**A search among crystals that contain niobium for a given volume per atom**

To find a crystal among 13 crystals that contain niobium whose volume per atom equals 16.73 Å³ within 0.30 Å³, we calculated the volume per atom candidate by candidate using MACE-MPA-0 in MACE 0.3.16.

The table below gives the known mean atomic mass for every candidate.

| candidate | structure | mean atomic mass (u) |
|---|---|---|
| TiTaNb2 | P4mm | 103.66 |
| HfNbSi2 | Pmmm | 81.89 |
| TaNbCrC3 | P3m1 | 60.31 |
| NbC | rock salt | 52.46 |
| NbAlCoCu | P4mm | 60.59 |
| ScNbO4 | P2_1/c | 33.64 |
| RbNbNCl | P-6m2 | 56.96 |
| Nb3Ge4Sn | Pmm2 | 85.99 |
| Nb4AlCdC2 | P-6m2 | 66.88 |
| NbCo | CsCl type | 75.92 |
| TiNbGe2O8 | C222 | 34.50 |
| ZrNbNO3 | P2_1 | 41.02 |
| NbFeB | P-62m | 53.19 |

Among crystals that contain niobium, earlier results indicate that a higher mean atomic mass is mostly accompanied by a larger volume per atom. This relation was used to select the next candidate. The initial calculation, for TiTaNb2, gives 17.95 Å³. The value exceeds the target, and we therefore selected Nb3Ge4Sn, whose mean atomic mass of 85.99 u is lower. Its calculation gives 20.62 Å³. Against the rule of thumb, Nb3Ge4Sn yields a value further from the target, so the mean atomic mass alone cannot account for the trend. We continued with the candidates still left. As the value lies above the target, the search continued with NbAlCoCu, which has a lower mean atomic mass of 60.59 u and gives 13.41 Å³. Going by a linear estimate through the last two results, the target lies at a mean atomic mass near 72.29 u. Among the remaining crystals, NbCo is closest with 75.92 u, and it gives 14.63 Å³. This is below the target, so we turned to a crystal with a higher mean atomic mass, namely HfNbSi2 (81.89 u), which gives 16.63 Å³. Its value matches the target of 16.73 Å³ within the tolerance, so this is the crystal that was sought.